We want to find the pressure at which the change in volume per atom of Al2Ru (I4/mmm) reaches −6.8 %, within 0.3 %. We answer this with calculations using PBEsol in ABINIT. The runs are limited to 5, 10, 15 and 20 GPa.

We begin with a run at 5 GPa. It gives −2.6 %. The search started at one end of the range, and the result was too high. That leaves only the settings on one side. I chose 10 GPa for the next run. The result was −4.9 %.

We draw a straight line through the last two results. It meets the target at about 14.1 GPa. So we run at 15 GPa, the closest available setting, and get −6.9 %. This is within the tolerance, and the search is finished.